The aim is to find the biaxial strain in its plane at which the ionisation energy of ZrSnS4 (single layer) reaches 6.670 eV, within 0.008 eV. Calculations with LDA in GPAW 26.7.0 are used to answer this. Calculations are available only at the settings -1, -0.5, 0, +0.5 and +1 %.

A first calculation at 0 % gives a value of 6.632 eV. The value is below the target, and one result alone does not indicate the direction to go. A second run at -1 % gives 6.550 eV.

A straight line through the last two runs reaches the target at about +0.46 %. The nearest available setting is +0.5 %, which gives 6.670 eV. Since this value is within the tolerance of the target value, no further runs are needed.